Which biaxial strain in the (110) plane gives TiNbN2 (P4/mmm) the desired density

For TiNbN2 (P4/mmm), we search for the biaxial strain in the (110) plane that gives a density of 6.657 g/cm³ within 0.020 g/cm³. The runs use r2SCAN in VASP 6.6.1. Calculations are available only at 0, +0.8, +1.6 and +2.4 %.

A first run at 0 % yields 6.883 g/cm³.

Because stretching a crystal usually lowers its density, a result that is too high points to +0.8 %. That setting gives 6.795 g/cm³.

A straight line through the last two runs reaches the target at about +2.05 %. The nearest available setting is +2.4 %. It gives 6.623 g/cm³.

The target lies between the results at +0.8 % and +2.4 %. The next run, at +1.6 %, gives 6.707 g/cm³.

Between the neighbouring settings +1.6 % and +2.4 %, the result passes through the target of 6.657 g/cm³. Neither setting is within the tolerance. The nearest result is 6.623 g/cm³ at +2.4 %. By linear interpolation, the target would be reached at about +2.08 %.